**Finding the biaxial strain in the (001) plane that gives Bi4PIO4 (C2/m) the wanted volume per atom**

This search concerns Bi4PIO4 (C2/m). We want the biaxial strain in the (001) plane at which its volume per atom is 19.20 Å³, within 0.03 Å³. All runs use PBEsol in VASP. The available settings are -0.75, 0, +0.75 and +1.5 %. No other values can be used.

At -0.75 %, the first run gives 19.09 Å³. With 0 % we get 19.26 Å³. We chose this setting because the last value was too low and stretching a crystal usually gives it more volume. The closest result is 19.26 Å³, from 0 %. It is still outside the tolerance. The target 19.20 Å³ lies between the results for the neighbours -0.75 % and 0 %. A straight line between these results crosses the target at about -0.26 %.